The formation energy of crystals of four elements and the choice of a candidate

Calculations with r2SCAN+rVV10 in the unnamed code are made for one candidate after another, to find which of 17 crystals of four elements has a formation energy of -2.055 eV/atom within 0.100 eV/atom. Values of mean nearest-neighbour distance from prior calculations are available for all candidates:

```
candidate    structure  mean nearest-neighbour distance (Å)
Sr2HfGeO6        Fm-3m                               2.0840
ZrSn2Pb3O9       P-3m1                               2.1935
CaZr2PbO6         Pmm2                               2.1079
HfIn2CdO6        P-6m2                               2.0678
Ti2MoSe2S4        P3m1                               2.4422
SrMnWO6           P312                               1.9637
SrBiSbO6          P312                               2.0695
Ge2Sb4Te7Se         Cm                               2.9431
SrPtS2O           Cmcm                               2.3790
LaPbPI2          P-6m2                               3.1005
BaCaTi2O6         P4mm                               2.0622
AlGa4In3P8          Pm                               2.3855
HfSiSnC            R3m                               2.2063
ZrTiPb2O6          R3m                               2.0546
GeBi3SbTe7        P3m1                               3.0410
Al2B4AsN5           Cm                               1.5556
Sb4TeSO4          Cmmm                               2.4412
```

Previous calculations on crystals of four elements show a tendency for the formation energy to be higher when the mean nearest-neighbour distance is larger, and this informs the selection. The search begins with CaZr2PbO6. Its formation energy is calculated as -3.136 eV/atom. Since the result is too low, Ti2MoSe2S4 is chosen next for its larger mean nearest-neighbour distance of 2.4422 Å. The result is -1.205 eV/atom. From a straight line through the last two points, a mean nearest-neighbour distance of about 2.2950 Å is expected to meet the target. SrPtS2O comes closest at 2.3790 Å and gives -1.230 eV/atom. This is too high, so a crystal with a smaller mean nearest-neighbour distance is taken next: ZrSn2Pb3O9, whose mean nearest-neighbour distance is 2.1935 Å. It gives -2.016 eV/atom. With the target at -2.055 eV/atom, this result is close enough, and the search concludes with this crystal.